Matching a prescribed Young's modulus within a set of crystals of three elements

One at a time, 9 crystals of three elements are calculated with PET-OMat-S in UPET until one gives a Young's modulus of 148.9 GPa within 4.0 GPa. For each candidate, the volume per atom from earlier calculations is shown below.

```
candidate,structure,volume per atom (Å³)
Al6Pt6W,Cm,16.339
HfNiGe,P6_3mc,15.734
CuAuI2,R3m,31.210
ZrCoSi2,Pmn2_1,14.273
AlCo2Ge2,P-3m1,13.688
Ga6SbP5,P3m1,22.235
Mn2FeNi3,Pmmm,11.889
CoNiCu2,Imm2,11.283
La2AlPt3,R-3m,20.264
```

Within crystals of three elements, previous results link a larger volume per atom mostly to a lower Young's modulus. The next candidate is chosen with this in mind. For AlCo2Ge2, the first candidate, the calculated Young's modulus is 170.8 GPa. A larger volume per atom is needed, and Al6Pt6W (16.339 Å³) is calculated next, returning 150.8 GPa. Matching the target of 148.9 GPa, this crystal is the one sought, found after two runs.